I looked for the biaxial strain in the (11-20) plane at which AlInO3 (R3c) has a minimum direct gap of 3.968 eV, allowing 0.004 eV either way, and used HSE06@PBE in GPAW for every run. Before these calculations, the crystal structures were relaxed with PBEsol. The available settings are -0.5, 0, +0.5 and +1 %. No runs are possible between or beyond these values.

I started at 0 %, which gave 4.037 eV. The value is too high, and one run alone does not show the direction. A second run at +1 % gave 3.970 eV. Since this lies within the tolerance, no further runs were needed. The search took two runs in total.